Starting from 8 crystals of space group I-42m, candidates were calculated one by one with r2SCAN+D3(BJ) in VASP to find one with a band gap of 0.84 eV, within 0.06 eV. All crystal structures came from an earlier relaxation with PBE. The following table lists the mean atomic mass of each candidate, which was known before any calculation.

| candidate | mean atomic mass (u) |
|---|---|
| Ga4As3P | 67 |
| Zn2InAgSe4 | 84 |
| ZnGa2Te4 | 102 |
| Zn2InAuSe4 | 95 |
| LaLuAl2O6 | 46 |
| Zn2InCuSe4 | 78 |
| Ga4SbAs3 | 78 |
| LiZn2InSe4 | 71 |

Candidates were chosen using a trend seen in earlier results for crystals of space group I-42m, where a higher mean atomic mass mostly came with a smaller band gap.

LaLuAl2O6 was taken as the first candidate. Its band gap was 4.36 eV. Since the value was too high, Zn2InAuSe4 was calculated next, as its mean atomic mass of 95 u was higher. The result was 0.27 eV. A straight line through the last two results put the target at a mean atomic mass of about 88 u. Of the crystals left, Zn2InAgSe4 came nearest (84 u), and it gave 0.83 eV. The value was within the tolerance, so this crystal was taken as the result of the search.